The aim is to find, among 11 elemental crystals, one whose maximum zone-centre phonon frequency without LO shift is 125 cm⁻¹ within 7 cm⁻¹. Candidates are done one at a time, with PET-OMAD-S in UPET. The candidates and their bulk moduli from earlier calculations are listed in the table.

\begin{tabular}{lr}
\hline
candidate & bulk modulus (GPa) \\
\hline
P (R-3m) & 71 \\
Re (hcp) & 331 \\
Ag (hcp) & 115 \\
Te (P3\_121) & 33 \\
Ga (Cmce) & 57 \\
Ge (P4\_32\_12) & 55 \\
Te (P3\_221) & 33 \\
Sn (Cmcm) & 35 \\
Ge (Ia-3) & 60 \\
Si (Ia-3) & 85 \\
Sr (hcp) & 12 \\
\hline
\end{tabular}

In elemental crystals, bulk modulus and maximum zone-centre phonon frequency without LO shift mostly rise together, according to earlier results. So a higher bulk modulus points to a higher maximum zone-centre phonon frequency without LO shift. This guides the choice. The first calculation, for Ge (P4_32_12), gives 274 cm⁻¹. The result lies above the target. Next is Sr, with a lower bulk modulus of 12 GPa. It gives 97 cm⁻¹. The value is too low. So the next pick is Sn, whose bulk modulus is higher, at 35 GPa. It gives 192 cm⁻¹. The value is too high. So the next pick is Te (P3_121), whose bulk modulus is lower, at 33 GPa. It gives 129 cm⁻¹. This crystal is the one sought. No further candidates need checking.